Search of crystals that contain titanium for a target bulk modulus

Among 12 crystals that contain titanium, one with a bulk modulus of 98 GPa, within 6 GPa, is sought. Calculations use PBEsol in the unnamed code, one candidate per run. Known volumes per atom of the candidates, from earlier calculations, are as follows.

| candidate | volume per atom (Å³) |
|---|---|
| BaSrTiNbO6 (Pmmm) | 12.71 |
| TiO2 (Fd-3m) | 24.11 |
| ZrTi2NbN4 (R3m) | 10.22 |
| TiTa2Al9 (Fmmm) | 15.58 |
| Ti3Al3Co2IrRu3 (Imm2) | 13.13 |
| HfTi2Pb3O9 (Pmm2) | 13.17 |
| Ti3VAl2N2 (P3m1) | 12.48 |
| Ti3GaN2 (P6_3/mmc) | 11.54 |
| Ti2TaSi2 (P4/mbm) | 14.94 |
| Ti3MoSi2 (Fmm2) | 14.78 |
| BaSrHfTiO6 (P4_2/mmc) | 13.13 |
| TiWN (I4_1md) | 11.73 |

For crystals that contain titanium, earlier results show that those with a larger volume per atom mostly have a lower bulk modulus. The next candidate is chosen on this basis.

1. Starting with TiWN, the calculated bulk modulus is 270 GPa.
2. The last value is too high. Moving to a larger volume per atom, the next candidate is TiO2, with 24.11 Å³. It gives 96 GPa.

The target of 98 GPa is met by this crystal, and the search stops here.